Using MEAM in LAMMPS 22 Jul 2025, we look for the biaxial strain in the (001) plane at which the mean nearest-neighbour distance of Fe2Co3Ni3 (P-4m2) comes to 2.47 Å, with a tolerance of 0.01 Å. Our runs are limited to the settings -3, -2, -1 and 0 %.

At 0 %, our first run yields 2.51 Å.

So far the result is too high. We know that stretching a crystal usually moves its atoms apart. This points to −2 %, which yields 2.47 Å. This meets the target of 2.47 Å within the tolerance, and the search finishes after two runs.